The question here is which of 14 crystals of space group R3 has a band gap of 0.906 eV, within 0.200 eV, where the band gap is calculated with r2SCAN in GPAW one candidate at a time.

From previous calculations we already know the formation energy of each candidate. These values are listed here.

\begin{tabular}{lr}
\hline
candidate & formation energy (eV/atom) \\
\hline
Sc2AlInO6 & -3.146 \\
SrHfFe2O6 & -2.568 \\
LuYAl2O6 & -3.381 \\
GaIn3S6 & -0.733 \\
Al2GaInS6 & -0.954 \\
InCuSi2O6 & -2.103 \\
Zn3Se2S & -0.893 \\
InCuSn2O6 & -1.549 \\
Au4SnSb & 0.058 \\
CsKGeH6O6 & -1.402 \\
YAl3O6 & -3.342 \\
Ge4P7N & 0.173 \\
Ni3PtSi4 & -0.301 \\
CsZnAs3O6 & -1.397 \\
\hline
\end{tabular}

To pick candidates, we rely on what earlier results for crystals of space group R3 show: those with a higher formation energy mostly have a smaller band gap.

A first calculation for CsKGeH6O6 gives a band gap of 4.629 eV. That is too high, so a crystal with a higher formation energy is next: Ge4P7N, whose formation energy is 0.173 eV/atom. It gives 0.000 eV. Drawing a straight line through the two latest results suggests a formation energy of roughly −0.135 eV/atom. The closest remaining crystal is Ni3PtSi4, at −0.301 eV/atom, which yields 0.000 eV. Below target. A candidate with a lower formation energy is taken: Zn3Se2S, formation energy = −0.893 eV/atom, giving 2.076 eV. The linear estimate from the last two results is a formation energy of about −0.559 eV/atom, so we take GaIn3S6, whose formation energy of −0.733 eV/atom is nearest among those left. It gives 0.898 eV. With this result the search is complete, as this crystal is the one we set out to find.